Which crystal should we pick? The candidates are 9 crystals with the wurtzite structure. The goal is a lattice parameter a of 3.109 Å, within 0.060 Å. We compute the lattice parameter a of each candidate separately, with CHGNet 0.3.0 in the chgnet package.

Each candidate's mean atomic mass is known in advance. The table gives it:

```
candidate	mean atomic mass (u)
InSb	118.29
GaAs	72.32
MnN	34.47
CdSe	95.69
LiBr	43.42
GaSb	95.74
BN	12.41
AlSb	74.37
HgSe	139.78
```

Among crystals with the wurtzite structure, a higher mean atomic mass mostly goes with a larger lattice parameter a. This guides our choice.

The first candidate is LiBr. Its lattice parameter a comes out at 4.241 Å.

Above the target, so the next candidate should have a lower mean atomic mass. BN, at 12.41 u, gives 2.556 Å.

Fit a straight line to the last two points. The target falls at a mean atomic mass of roughly 22.59 u. We pick MnN (34.47 u), the nearest one left. We get 2.996 Å.

So far, nothing fits. Our rule, applied to the results, narrows the mean atomic mass to the range from 34.47 u to 43.42 u. We have no untried crystal in that range. The best we found was MnN, at 2.996 Å.